### Finding the biaxial strain in its plane at which Pt3TeSe3S2 (single layer) reaches a given mean nearest-neighbour distance

The problem is to find the biaxial strain in its plane at which the mean nearest-neighbour distance of Pt3TeSe3S2 (single layer) reaches 2.4614 Å, within 0.0020 Å. Calculations with PBEsol in SIESTA 5.4.2 are used to answer it. Calculations are available only at the following settings: -2, -1, 0, +1 and +2 %.

We begin at 0 %, which yields 2.4742 Å. We know from physics that stretching a crystal usually moves its atoms apart. With the present value too high, the appropriate next setting is -2 %, and the calculation there gives 2.4601 Å. The result therefore meets the target within the tolerance. In total, two runs were needed. Interpolated between the runs, the setting for exactly 2.4614 Å is about -1.82 %.